We searched for the biaxial strain in the (001) plane that brought the effective hole mass of Zr3HfO8 (Pm) to 2.5 mₑ, within 0.1 mₑ, using PBE calculations performed with CP2K. Before the properties were calculated, each structure had been relaxed at the PBEsol level. The grid of settings comprised -2.4, -1.2, 0, +1.2 and +2.4 % only.

The first run, at 0 %, gave 2.2 mₑ.

The result fell short of the target. With only one point available, the direction of change was unknown, and a further run at −1.2 % gave 2.0 mₑ.

The value had moved away from the target, so the search was reversed and continued at +1.2 %, giving 2.5 mₑ.

The value was within the tolerance, and the search was complete after three runs.